**Search for the biaxial strain in the (11-20) plane that gives VPbS2 (P6_3/mmc) the wanted volume per atom**

The aim is to find the biaxial strain in the (11-20) plane at which VPbS2 (P6_3/mmc) has a volume per atom of 18.65 Å³ (within 0.04 Å³), using PBEsol calculations carried out with Quantum ESPRESSO. At -3, -2, -1 and 0 %, and at no other setting, runs could be performed.

At 0 %, the initial value is 19.45 Å³. Because stretching a crystal usually gives it more volume, a result that is too high points to −1 % as the next setting. That run gives 19.16 Å³. Joining the last two runs by a straight line gives an estimate of about −2.8 %, and the closest setting that can be used, −3 %, gives 18.64 Å³. The result meets the target of 18.65 Å³ within the tolerance, which ends the search.